The aim is to find the strain along [1-100] under uniaxial stress at which the uniaxial stress of Hf6CN5 (P-3m1) comes to 2.00 GPa, within 0.40 GPa, using PBEsol calculations in VASP 6.6.1. Calculations can be carried out only at the following settings: -1, -0.5, +0.5 and +1 %.

At -0.5 %, the first run gives -1.96 GPa. At this stage the value is too low. Given that more stretching needs more tensile stress, +0.5 % is the setting to try next, and it gives 1.92 GPa. That result lies within the tolerance, so the search stops here after two runs.